Finding a target volume per atom among crystals that contain sulfur

The target is a volume per atom of 18.33 Å³, with a tolerance of 0.50 Å³, among 8 crystals that contain sulfur. Each candidate is calculated separately with PBE in the unnamed code. The table below gives the known mean atomic mass of each candidate.

```
candidate	mean atomic mass (u)
RuS2 (P6/mmm)	55
MoPbS4 (P4/mmm)	72
FeS2 (Pbca)	40
Mg3CdS2 (P6/mmm)	42
NaS3 (Cu3Au type)	30
BeSn2S3 (Pm)	57
NaS6 (Fm-3m)	31
Zn4Se3S (P-43m)	66
```

For crystals that contain sulfur, earlier results link a higher mean atomic mass to a larger volume per atom in most cases. This is used to pick the next candidate.

The search begins with BeSn2S3, which gives 26.55 Å³. That is too high, so the next pick has a lower mean atomic mass: Mg3CdS2, with 42 u. It gives 38.18 Å³. This run on Mg3CdS2 did not follow the expected trend, so the mean atomic mass is not the only thing that counts. The search continues. To bring the value down, the next candidate has a lower mean atomic mass: NaS3 (30 u). The result is 17.59 Å³. Linearly, the last two results point to a mean atomic mass near 30 u. The next candidate is NaS6, whose mean atomic mass of 31 u is nearest, and it gives 18.09 Å³. That is within the tolerance, so this crystal is the one being looked for.